Take Ti3VO8 (Cm). We change its share of Ti replaced by Hf until the volume per atom is 13.34 Å³, within 0.10 Å³. The calculations are PBE, done in VASP. There are runs at 0, 33.3, 66.7 and 100 %. Those are the only settings we can use.

First try: 100 %. That gives 14.01 Å³. With the extreme setting yielding an excessive value in the first run, the remaining candidates all lie on a single side. The subsequent calculation at 66.7 % returns 13.41 Å³. That result falls inside the tolerance. The search ends here, with two runs in total.